## The minimum direct gap of crystals that contain gallium and the search for a target value

Which of 8 crystals that contain gallium has a minimum direct gap of 0.745 eV, within 0.080 eV? We calculated the minimum direct gap with PBEsol+U in VASP, one candidate at a time.

The candidates and their volume per atom, taken from earlier calculations, are given below.

```
candidate   structure  volume per atom (Å³)
AlGaCu2O4        C2/m                  10.4
AlGaCu2Se4        I-4                  21.4
Zn2GaPN4          I-4                  10.2
AlGaCu2S4         I-4                  18.2
GaCuSe2         I-42d                  21.5
GaCuO2       P6_3/mmc                  10.9
ScZnGaO4          R3m                  11.1
AlGaCu2Te4        I-4                  26.9
```

The choice of candidates followed a trend from earlier results for crystals that contain gallium. In these, the minimum direct gap mostly falls as the volume per atom rises. AlGaCu2O4 was calculated first. It gives 2.242 eV. The result exceeds the target. GaCuSe2, with its larger volume per atom of 21.5 Å³, gives 0.726 eV. The result lies within the tolerance. This crystal is the one sought for a target of 0.745 eV, found after two runs.